### Substitution energy among mercury-doped crystals

Using PET-OMAD-S in UPET 0.3.1, the substitution energy of 9 mercury-doped crystals is calculated one candidate at a time until one lies within 0.020 eV of 0.417 eV. The following table gives each candidate with its distance to the site's neighbours, taken from earlier calculations.

| candidate | crystal structure | defect | mean distance to neighbours (Å) |
|---|---|---|---|
| CuH | wurtzite | Hg-doped, cell of 36 atoms | 2.1647 |
| GaIn2SbAs2 | P3m1 | Hg-doped, cell of 24 atoms | 2.6503 |
| In2CuAu3 | P4mm | Hg-doped, cell of 24 atoms | 2.9034 |
| InCuSe2 | I-42d | Hg-doped, cell of 32 atoms | 2.6552 |
| GaIn4As5 | R3m | Hg-doped, cell of 30 atoms | 2.6076 |
| SrGa2Au2 | Cmme | Hg-doped, cell of 30 atoms | 2.8053 |
| InNi | P6/mmm | Hg-doped, cell of 36 atoms | 2.6144 |
| Ga3InSb4 | R3m | Hg-doped, cell of 32 atoms | 2.7442 |
| V2AlC | P6_3/mmc | Hg-doped, cell of 32 atoms | 2.8340 |

For mercury-doped crystals, earlier results indicate that the substitution energy is mostly lower where the distance to the site's neighbours is larger. The choice of candidates follows this.

The search begins with Hg-doped SrGa2Au2. Its substitution energy is 0.548 eV. Being above the target, this calls for a larger distance to the site's neighbours. Hg-doped In2CuAu3, at 2.9034 Å, gives 0.415 eV. This crystal satisfies the tolerance and is the one looked for, and the search concludes after two runs.